Which of 16 crystals that contain magnesium has a band gap of 0.970 eV, within 0.200 eV? We calculate the band gap with r2SCAN in the unnamed plane-wave code, one candidate at a time.

Here are the values of mean nearest-neighbour distance for the candidates, known from earlier calculations.

```
candidate	mean nearest-neighbour distance (Å)
MgZn2Cu (P4/mmm)	2.6137
Ca2MgN2 (Cc)	2.1845
SrMgO2 (P4/mmm)	2.3989
Mg6Zn2BN (P4/mmm)	2.3386
CaMg2S3 (P-3m1)	2.6570
Mg8Se3S5 (P3m1)	2.4756
MgBe3O4 (P3m1)	1.6529
BaMgAgGe2 (I-4m2)	2.8215
MgSi2SnO7 (C2)	1.6992
MgHg2S3 (Imm2)	2.4878
MgF2 (rutile)	1.9803
MgZnGeS4 (Imma)	2.4129
MgHgTeSe (P3m1)	2.6910
Mg2CdHg2Te5 (C222)	2.8149
CaMg2ZnCd2S6 (Cm)	2.4480
Sr2MgReS6 (Fm-3m)	2.5611
```

When choosing among crystals that contain magnesium, it helps that a larger mean nearest-neighbour distance has mostly gone with a smaller band gap in earlier results for such crystals. We let this guide the search. The search opens with CaMg2S3, whose calculated band gap is 3.281 eV. That is too high, so next we take a crystal with a larger mean nearest-neighbour distance: BaMgAgGe2, whose mean nearest-neighbour distance is 2.8215 Å. It gives 0.000 eV. From a straight line through the previous two results, the target should sit at a mean nearest-neighbour distance near 2.7729 Å. The best match left is Mg2CdHg2Te5, whose mean nearest-neighbour distance is 2.8149 Å, and it gives 1.015 eV. With that, this crystal meets the target of 0.970 eV, and no further candidates need checking.